The task was to find the strain along [001] under uniaxial stress that brought the transverse strain of MnCoNi3Pd3 (P-4m2) to 0.4 %, within 0.1 %. Calculations were done with PBEsol in VASP 6.6.1. The search was limited to the settings for which runs were possible, namely -2, -1, +1 and +2 %.

At -2 %, the first result was 0.8 %.

So far the value had been too high. As a crystal that is stretched in one direction usually shrinks across it, the search continued at +1 %, where the result was -0.4 %.

Following a straight line through the previous two runs to about -1.0 %, we ran at the nearest setting, -1 %, and obtained 0.4 %.

That met the target. The final setting was -1 %, giving 0.4 %, after three runs.

For reference, the table gives every run in the order it was made.

```
strain (%),transverse strain (%)
-2,0.8
1,-0.4
-1,0.4
```